At which pressure would the maximum zone-centre phonon frequency without LO shift of Al2PN (P3m1) come to 653.57 cm⁻¹, within 5.00 cm⁻¹? We answered this with PET-OMat-S runs in UPET. Only the settings 0, 5, 10 and 15 GPa were accessible to the calculations.

Starting at 15 GPa, we obtained 721.99 cm⁻¹.

With the first run at one end of the range and its value too high, the remaining settings all lay on one side. We ran 10 GPa next and obtained 698.63 cm⁻¹.

From a straight line through the last two points, the target lay at about 0.4 GPa. The run at 0 GPa, the nearest setting, gave 625.70 cm⁻¹.

A straight line through the last two runs reached the target at about 3.8 GPa. The nearest available setting was 5 GPa, which gave 653.29 cm⁻¹.

It was within the tolerance, so the search stopped there.